Search among crystals of space group R-3 that contain oxygen for a target minimum direct gap

Among 10 crystals of space group R-3 that contain oxygen, a crystal with a minimum direct gap of 6.02 eV (tolerance 0.10 eV) is sought. Each candidate is calculated separately with HSE06@PBE in GPAW. Structures used in these calculations had been relaxed with PBE.

Each candidate is listed with its mean atomic mass, which does not need to be calculated.

| candidate | mean atomic mass (u) |
|---|---|
| Li2IrReO6 | 48.83 |
| Ba2TaBiO6 | 76.06 |
| Y6WO12 | 47.86 |
| ZrHgB2O6 | 40.94 |
| Ba2ZnB6O12 | 28.42 |
| HfMoH2O6 | 37.24 |
| Al2O3 | 20.39 |
| NaNbO3 | 32.78 |
| Li8PbO6 | 23.91 |
| MgZrB2O6 | 23.31 |

In earlier results for crystals of space group R-3 that contain oxygen, crystals with a higher mean atomic mass mostly had a smaller minimum direct gap, and this is used to direct the search.

Run 1, MgZrB2O6: 6.48 eV.

Above target. Selecting a higher mean atomic mass: Ba2ZnB6O12, mean atomic mass 28.42 u, result 6.95 eV.

The outcome for Ba2ZnB6O12 does not follow the rule of thumb, so mean atomic mass cannot be the only relevant quantity. The search continues with the remaining candidates. Since the value exceeds the target, the search moves to a higher mean atomic mass. HfMoH2O6, at 37.24 u, gives 3.63 eV.

Linear estimate: target at mean atomic mass ≈ 30.89 u. Nearest remaining candidate: NaNbO3, mean atomic mass 32.78 u. Result: 6.05 eV.

The value lies within the tolerance around the target of 6.02 eV, so this crystal is the one sought.